To locate the thickness of a film with (10-10) faces that brings the density of states near the Fermi level of V2C (CdI2 type) to 1.32 states/eV per atom (tolerance 0.03 states/eV per atom), we carried out a series of PBEsol calculations with GPAW. Calculations are available only at the following settings: 5, 7.5, 9.9 and 12.4 Å.

At 9.9 Å, the calculation gives 0.87 states/eV per atom.

The value falls short of the target. To establish the direction of change, a second calculation was performed at 7.5 Å, yielding 1.05 states/eV per atom.

Continuing in the same direction, the calculation at 5 Å gives 1.32 states/eV per atom.

The search concludes at 5 Å, whose value of 1.32 states/eV per atom meets the target.